**Share of C replaced by N needed to reach a target volume per atom in HfC (rock salt)**

For HfC (rock salt), the question is which share of C replaced by N gives a volume per atom of 11.352 Å³, within 0.050 Å³. Calculations with MS2, run in VASP 6.6.1, are used to answer it. The data set covers the settings 0, 25, 50, 75 and 100 % and no others.

The search starts at 25 %, and the value there is 12.036 Å³. That lies too high. To learn which way the value moves, a second run is made at 0 %. It gives 12.262 Å³.

The value moved away from the target, so the next calculation goes the other way, to 50 %. The result is 11.807 Å³. A straight line through the last two runs reaches the target at about 100 %. The nearest available setting is 100 %, which gives 11.358 Å³. This is within the tolerance, so the search ends here.